### Search among crystals that contain indium for a set minimum direct gap

Which of these 12 crystals that contain indium has a minimum direct gap of 2.408 eV, within 0.090 eV? We calculate the minimum direct gap one candidate at a time, using r2SCAN in VASP.

From earlier calculations, the volume per atom of every candidate is known. It is listed below.

| candidate | structure | volume per atom (Å³) |
|---|---|---|
| In5As4P | Imm2 | 27.9 |
| Al2GaInN4 | P-4m2 | 11.8 |
| Al3Ga2InN6 | Cm | 11.5 |
| Sc4InN5 | R-3m | 11.7 |
| Sc2AlInN4 | P-4m2 | 13.7 |
| In6As5P | Pm | 28.0 |
| Al3GaIn2Sb3As3 | Cm | 27.8 |
| LaLuIn2O6 | I-42m | 13.5 |
| GaInO3 | Pnma | 10.6 |
| Lu2ScInN4 | I-4m2 | 12.8 |
| Ga3In3As5P | Pmm2 | 25.1 |
| ScZn4InO7 | P6_3/mmc | 12.4 |

Earlier results for crystals that contain indium show that a larger volume per atom mostly goes with a smaller minimum direct gap. This guides the choice.

First candidate: Al2GaInN4. Its minimum direct gap is 2.200 eV. Below target. Next candidate: Al3Ga2InN6, whose volume per atom is smaller at 11.5 Å³. Result: 2.474 eV. That matches the target of 2.408 eV. This is the crystal sought.